## Matching the volume per atom of Ge5Sn3 (P3m1) to a goal through the strain along [11-20] under uniaxial stress

The question here is at which strain along [11-20] under uniaxial stress the volume per atom of Ge5Sn3 (P3m1) reaches 27.49 Å³, within 0.01 Å³. We answer it with GFN1-xTB calculations in tblite. The available settings are limited to 0, +0.75, +1.5 and +2.25 %.

At 0 %, the first calculation yields 27.36 Å³. Our current value is too low, and stretching a crystal usually gives it more volume. The search therefore moves to +0.75 %, which gives 27.39 Å³. Still short of the target, though closer. Going further, to +2.25 %, we obtain 27.49 Å³. This is close enough to the target, and no further runs are needed.

To close this part, the table below shows each of the runs in turn, in the order they were made.

| strain (%) | volume per atom (Å³) |
|---|---|
| 0 | 27.36 |
| 0.75 | 27.39 |
| 2.25 | 27.49 |